**Finding the strain along [110] under uniaxial stress that gives ZrNbPb2O6 (Fm-3m) a target mean nearest-neighbour distance**

To find the strain along [110] under uniaxial stress that brings the mean nearest-neighbour distance of ZrNbPb2O6 (Fm-3m) to 2.185 Å (within 0.001 Å), I ran a series of r2SCAN+rVV10 calculations with the unnamed plane-wave code. The settings available are 0, +0.5, +1 and +1.5 %. No other values can be run.

A first calculation at +1.5 % comes out at 2.178 Å.

Since the opening run sat at an extreme of the available settings and fell short, there is only one direction left to go. The next choice is therefore +0.5 %, which gives 2.185 Å. The run at +0.5 % gives 2.185 Å, which meets the target of 2.185 Å. In all, that was two runs.